Selection of a crystal with a prescribed effective electron mass from crystals of three elements

The aim is to identify, among 15 crystals of three elements, a crystal whose effective electron mass is 0.252 mₑ to within 0.030 mₑ. Candidates are calculated one after another with BLYP using SIESTA. The crystal structures were relaxed beforehand with PBEsol.

The table below lists, for each candidate, the band gap obtained in earlier calculations.

<table>
<tr><th>candidate</th><th>band gap (eV)</th></tr>
<tr><td>Mg2SiO4 (P-3m1)</td><td>4.948</td></tr>
<tr><td>Hf3Ge3N8 (R3)</td><td>1.296</td></tr>
<tr><td>HfSn3O8 (Pmmm)</td><td>1.426</td></tr>
<tr><td>Lu2Cl3F3 (P-6m2)</td><td>4.250</td></tr>
<tr><td>HfSnO4 (P-4m2)</td><td>1.882</td></tr>
<tr><td>Mg2GeO4 (P-3m1)</td><td>3.583</td></tr>
<tr><td>ScInO3 (R32)</td><td>2.994</td></tr>
<tr><td>NaGaSe2 (I4/mcm)</td><td>1.565</td></tr>
<tr><td>GeSn3O8 (Pmmm)</td><td>0.525</td></tr>
<tr><td>GaAlP2 (P-4m2)</td><td>1.723</td></tr>
<tr><td>Zn5Cd3S8 (Cm)</td><td>1.835</td></tr>
<tr><td>Si4SnC5 (I-4m2)</td><td>1.376</td></tr>
<tr><td>Na5Br2Cl3 (C2/m)</td><td>4.824</td></tr>
<tr><td>Y2Cl3F3 (P-6m2)</td><td>4.143</td></tr>
<tr><td>ScInO3 (R3c)</td><td>2.990</td></tr>
</table>

The search draws on a tendency seen in earlier results for crystals of three elements, where those with a larger band gap mostly also have a larger effective electron mass.

For ScInO3 (R3c), the first crystal calculated, the effective electron mass is 0.415 mₑ. The value is above the target. Next comes a crystal with a smaller band gap: HfSnO4, at 1.882 eV. Its result is 0.297 mₑ. On a straight line through the last two points, the target corresponds to a band gap of approximately 1.459 eV. The nearest remaining crystal, HfSn3O8 (1.426 eV), gives 0.247 mₑ. As the result falls within the tolerance, this crystal is the one the search was for.